# Search for the biaxial strain in the (001) plane at which VRh2Sn (I4/mmm) reaches a set density

The question is at which biaxial strain in the (001) plane the density of VRh2Sn (I4/mmm) reaches 10.49 g/cm³, within 0.01 g/cm³. I answer it with SCAN calculations in VASP. The protocol allows runs at -0.5, 0, +0.5 and +1 % and at no other settings.

Run 1 is at 0 %. It gives 10.43 g/cm³. So far the value is too low. It is known that stretching a crystal usually lowers its density. I therefore choose -0.5 % as the next setting and obtain 10.49 g/cm³. This meets the target of 10.49 g/cm³: at -0.5 %, the value is 10.49 g/cm³. The search took two runs.